The aim was to find which of 11 crystals that contain selenium has a density of 4.67 g/cm³ to within 0.10 g/cm³. Candidates were calculated one after another with GPAW 26.7.0 at the r2SCAN+D3(BJ) level.

The mean atomic mass of each candidate, which is already known, is listed in the following table.

```
candidate,structure,mean atomic mass (u)
WSeS,R3m,98.3
Zn4TeSe2S,Pm,72.4
GeTeSe,P3m1,93.1
HfTiSe4,P2/m,90.4
CdSe,P6_3/mmc,95.7
Pt5Te3Se6S,P3m1,124.3
NbGaSe2S2,Pm,64.1
ZnCdSe2,P-4m2,83.9
TiW2MoSe8,Pmm2,95.3
Ga2In2Se3S,P3m1,79.8
NbGaTe2Se2,P-6m2,96.0
```

The choice of the next candidate was based on earlier results for crystals that contain selenium, according to which a higher mean atomic mass is mostly accompanied by a higher density. A value of 6.09 g/cm³ was obtained for the first candidate, GeTeSe. This result is too high, so a crystal with a lower mean atomic mass was chosen next: Ga2In2Se3S, whose mean atomic mass is 79.8 u. It gave 5.07 g/cm³. A straight line through the last two results put the target at a mean atomic mass of about 74.6 u. Of the candidates left, Zn4TeSe2S came nearest, at 72.4 u, and gave 5.29 g/cm³. The value for Zn4TeSe2S runs against the assumed trend and lies further from the target, which shows that more than the mean atomic mass is involved. Further candidates were considered. As the value was too high, NbGaSe2S2 was taken next because of its lower mean atomic mass of 64.1 u. A value of 4.73 g/cm³ was obtained. Agreement within the tolerance was thereby obtained, and the search among the crystals was ended after four runs.